For LiAgBrCl (P4/mmm), I searched for the biaxial strain in the (100) plane that brings the band gap to 0.945 eV ± 0.009 eV. All runs used PBE+D3 in CP2K 2026.2. Only the settings -2.4, -1.2, 0, +1.2 and +2.4 % are open to me for calculations.

Starting point: 0 %, result 1.044 eV. With the value too high and only one run done, I chose +2.4 % as a probe. It gave 1.129 eV.

A straight line through the last two runs reaches the target at about −2.8 %. The nearest available setting is −2.4 %, which gave 0.948 eV. The result lies within the tolerance of the target, so no further runs are needed.